### Finding the pressure at which CsInO2 (P6_3/mmc) reaches a chosen density

This part asks at which pressure the density of CsInO2 (P6_3/mmc) comes to 7.69 g/cm³, with a tolerance of 0.05 g/cm³. To answer this, calculations were run with MACE-MPA-0+D3(BJ) in MACE 0.3.16. No settings other than 0, 4, 8 and 16 GPa can be used in the calculations.

At 0 GPa, the first calculation gives 6.74 g/cm³.

At this stage the value is too low. Since pressure raises the density, the search moved to 4 GPa, and the calculation there gave 7.00 g/cm³.

A linear estimate from the last two runs gives about 14.6 GPa. The next run is therefore made at 16 GPa, the nearest available setting, and gives 7.67 g/cm³.

The result is within the tolerance, so the search is complete after three runs.